The aim is to find the thickness of a film with (110) faces at which Si2GeC (Pmc2_1) has a surface energy of 0.672 J/m², to within 0.020 J/m². Each run uses PBE in GPAW 26.7.0. The accessible settings are limited to 6, 9, 12 and 15.1 Å.

A first calculation at 15.1 Å yields 0.499 J/m². A value too low at the extreme setting leaves settings on one side only. Of these, 9 Å comes next. Its result is 0.681 J/m². The target was 0.672 J/m². This result is within the tolerance, so no further run is needed.